Using SevenNet-0 in SevenNet 0.13.0, the volume per atom is calculated candidate by candidate until one of the 16 crystals that contain germanium comes within 0.600 Å³ of 9.596 Å³. The following table lists the known mean atomic mass of each candidate.

| candidate | mean atomic mass (u) |
|---|---|
| NiSiGe (P4/mmm) | 53.1 |
| SiGe2C (R3m) | 46.3 |
| Co4Si3Ge (P2_1) | 49.1 |
| Ti2Si3Ge (C2) | 42.1 |
| MgGeO3 (R-3) | 29.0 |
| GeO2 (P4_2/mnm) | 34.9 |
| SiGe2SnO8 (P1) | 35.0 |
| Zr2SiGeO8 (I-4m2) | 34.3 |
| Ge3Sn3N8 (R-3m) | 49.0 |
| CaGe2 (R-3m) | 61.8 |
| Lu2SiGeO7 (Pm) | 51.1 |
| ZrTi2GeO8 (Cmm2) | 32.3 |
| ZrTiGe2O6 (Pmm2) | 38.0 |
| Ge2TeS (Cm) | 76.2 |
| Ba2Si3Ge (C222_1) | 71.9 |
| Ge3SnS4 (Cmmm) | 58.1 |

For crystals that contain germanium, earlier results suggest that the volume per atom is mostly larger where the mean atomic mass is higher. Candidates are chosen with this in mind.

A first calculation for Ge3Sn3N8 yields a volume per atom of 11.971 Å³. Too high. The search turns to SiGe2C, whose mean atomic mass of 46.3 u is lower, and finds 16.248 Å³. Contrary to the rule of thumb, SiGe2C took the value further from the target. Clearly mean atomic mass does not decide everything, and the search continues. With the result too high, MgGeO3 follows, having a lower mean atomic mass of 29.0 u. It gives 10.103 Å³. Here the search is complete. This is the crystal that matches 9.596 Å³.